Determination of the pressure at which ScGaO3 (R32) attains a target density

To locate the pressure giving a density of 5.066 g/cm³ (within 0.020 g/cm³) for ScGaO3 (R32), a series of PET-OMAD-S calculations was run in UPET 0.3.1. The grid of settings comprised 0, 4, 8 and 16 GPa only.

The first run, at 16 GPa, gave 5.450 g/cm³. The value obtained so far was too high. Since pressure raises the density, the next run used 4 GPa, which gave 5.177 g/cm³. A straight line through the last two runs reached the target at about -0.9 GPa. The nearest available setting was 0 GPa, which gave 5.075 g/cm³. This lay close enough to the target of 5.066 g/cm³, and the search stopped after three runs.

All runs described above are listed in the table below in the order in which they were performed.

```
pressure (GPa),density (g/cm³)
16,5.450
4,5.177
0,5.075
```